This search looks for a mean nearest-neighbour distance of 2.1538 Å, within 0.0200 Å, among 12 crystals that contain chromium, calculating one candidate at a time with PET-OMat-S in UPET 0.3.1. The candidates and their known mean atomic masses:

| candidate | structure | mean atomic mass (u) |
|---|---|---|
| LuCrO3 | Pnma | 55 |
| Cr2MoGe6 | C222 | 71 |
| NbCrWSi6 | I4mm | 55 |
| Cr3CoAs4 | P2/m | 64 |
| CrNi10W | Cm | 69 |
| Ti2TaCrC2 | P6_3/mmc | 59 |
| Cr2WMoN4 | P2/m | 55 |
| ZrHfCr3N5 | Imm2 | 50 |
| CrW3 | Fm-3m | 151 |
| VCrN2 | P4/mmm | 33 |
| CrFe | CsCl type | 54 |
| TaCrN2 | I4mm | 65 |

Within crystals that contain chromium, earlier results indicate that the mean nearest-neighbour distance is mostly larger where the mean atomic mass is higher. This guides which candidate comes next.

1. The first candidate is NbCrWSi6, with a mean nearest-neighbour distance of 2.5489 Å.
2. Since the result lies above the target, VCrN2 comes next, with a lower mean atomic mass of 33 u. Its value is 2.0536 Å.
3. The last two results, joined by a straight line, place the target at a mean atomic mass of about 37 u. ZrHfCr3N5, at 50 u, is nearest and gives 2.1192 Å.
4. Too low, so the search moves to a higher mean atomic mass and takes CrFe (54 u), which yields 2.4472 Å.

The search ends without a match. The results so far and the rule that guided the search indicate that the wanted crystal should have a mean atomic mass between 50 u and 54 u, but no untried candidate falls in that range. The closest result was that of ZrHfCr3N5, at 2.1192 Å.